VASP 6.6.1 calculations with PBEsol guide the search. The target is a density of states near the Fermi level of 0.909 states/eV per atom for RuMo (WC type), within 0.020 states/eV per atom. We vary the thickness of a film with (11-20) faces. The runs exist for 4.1, 6.8, 9.6 and 12.3 Å, and for no other settings.

Run one uses 6.8 Å and yields 1.159 states/eV per atom.

The result lies too high. A single run cannot show the trend. We test 4.1 Å and get 1.326 states/eV per atom.

This moves away from the target. So the next run uses 9.6 Å, in the opposite direction. It yields 1.022 states/eV per atom.

The direction is right, the step too short. At 12.3 Å the result is 0.904 states/eV per atom.

That is close enough to 0.909 states/eV per atom, and we stop here after four runs.

The table lists every run above in the order it was made.

| thickness (Å) | DOS within 0.2 eV of the Fermi level (states/eV per atom) |
|---|---|
| 6.8 | 1.159 |
| 4.1 | 1.326 |
| 9.6 | 1.022 |
| 12.3 | 0.904 |